**A screen of films that contain zinc by surface energy**

Which of 13 films that contain zinc has a surface energy of 1.5 J/m², within 0.1 J/m²? The surface energy was calculated for one candidate at a time with SevenNet-0+D3(BJ) in SevenNet 0.13.0.

The following table lists the mean nearest-neighbour distance of each candidate, taken from earlier calculations.

| candidate | crystal structure | film | mean nearest-neighbour distance (Å) |
|---|---|---|---|
| ZnTe(10-10) | wurtzite | 3.7 Å | 2.585 |
| ZnO(110) | zinc blende | 6.5 Å | 1.924 |
| Ba3ZnN2O(110) | P4/mmm | 5.7 Å | 2.243 |
| ZnCdSe2(11-20) | P3m1 | 4.1 Å | 2.454 |
| ZnCdTeSe(11-20) | R3m | 6.6 Å | 2.523 |
| CdZnS2(11-20) | P3m1 | 5.9 Å | 2.348 |
| Mg3Zn2O5(010) | Immm | 8.6 Å | 2.104 |
| ZnHg2Te2Se(100) | I-4m2 | 4.5 Å | 2.603 |
| MgZnO2(11-20) | P3m1 | 8.2 Å | 1.937 |
| Zn5Te2Se2S(11-20) | R3m | 8.1 Å | 2.438 |
| Mg2ZnCdS4(11-20) | P3m1 | 6.0 Å | 2.372 |
| Sr2ZnBiP(010) | P2_1/m | 8.9 Å | 2.610 |
| Mg2ZnO3(001) | Immm | 13.6 Å | 2.069 |

Within films that contain zinc, the mean nearest-neighbour distance and the surface energy have mostly moved in opposite directions in earlier results, those with a larger mean nearest-neighbour distance having a lower surface energy. The next candidate is chosen accordingly. A first calculation on ZnCdTeSe(11-20) yields 0.4 J/m². To raise the result, a candidate with a smaller mean nearest-neighbour distance is needed. Mg3Zn2O5(010), at 2.104 Å, gives 1.2 J/m². Linear estimate from the last two points: target at a mean nearest-neighbour distance of about 1.947 Å. Closest remaining candidate: MgZnO2(11-20), at 1.937 Å. Result: 1.5 J/m². The result falls within the tolerance, so this crystal is the one that was looked for, and the search ends after three runs.